For NaS (P6_3/mmc), the biaxial strain in the (11-20) plane is varied until the calculated density equals 1.993 g/cm³ within 0.009 g/cm³. All runs use PBE+D3 in CP2K 2026.2. Calculations are available only at the following settings: -3, -1.5, 0 and +3 %.

The starting point is 0 %. The result there is 2.075 g/cm³. The value so far is too high. Since stretching a crystal usually lowers its density, the next run uses +3 %, which gives 1.990 g/cm³. This is within the tolerance of the target, and the search ends. By interpolation between the runs, a value of exactly 1.993 g/cm³ corresponds to about +2.89 %.